# Matching a required density within crystals of space group I4/mmm that contain oxygen

This search targets a density of 5.1 g/cm³, within 0.2 g/cm³, among 15 crystals of space group I4/mmm that contain oxygen. Each candidate is calculated separately with PBE in SIESTA. For all candidates, the mean atomic mass is available beforehand:

| candidate | mean atomic mass (u) |
|---|---|
| Zr2NbO6 | 41.3 |
| La2PdO4 | 64.0 |
| Si2P2O | 26.8 |
| Mo2Pb3O7 | 77.1 |
| Li3AsO4 | 20.0 |
| Ta2O5 | 63.1 |
| Si2Bi2O | 98.0 |
| VO2 | 27.6 |
| Sr2AgO4 | 49.6 |
| Mg2CdO3 | 34.8 |
| Ba2HfO4 | 73.9 |
| La2BiO2 | 103.8 |
| SrLa2Cu2O6 | 53.5 |
| Mg4CuO5 | 24.1 |
| La2NiO4 | 57.2 |

Among crystals of space group I4/mmm that contain oxygen, previous calculations indicate that those with a higher mean atomic mass tend to have a higher density. The search uses this trend.

First, Mg4CuO5 is calculated, yielding 4.1 g/cm³.

This is too low, so a crystal with a higher mean atomic mass follows: Mg2CdO3, with 34.8 u. It gives 5.1 g/cm³.

This crystal meets the target of 5.1 g/cm³ within the tolerance, so the search stops here.